Finding the share of S replaced by Se that gives PbS (rock salt) a prescribed longitudinal speed of sound

Calculations with PBE in GPAW 26.7.0 are used to determine the share of S replaced by Se at which the longitudinal speed of sound of PbS (rock salt) equals 3.55 km/s, within 0.02 km/s. The settings at which a calculation may be performed are restricted to 0, 25, 50, 75 and 100 %.

The first run, at 75 %, gives 3.29 km/s. This is too low, and from a single run the direction of the next step cannot be known. A second run is therefore made at 50 %, giving 3.37 km/s.

The change was in the right direction but too small. A run at 25 %, further along, yields 3.45 km/s. A further step in the same direction is needed. At 0 %, the calculation gives 3.54 km/s. The required value, 3.55 km/s, is reproduced within the tolerance, and the search is concluded.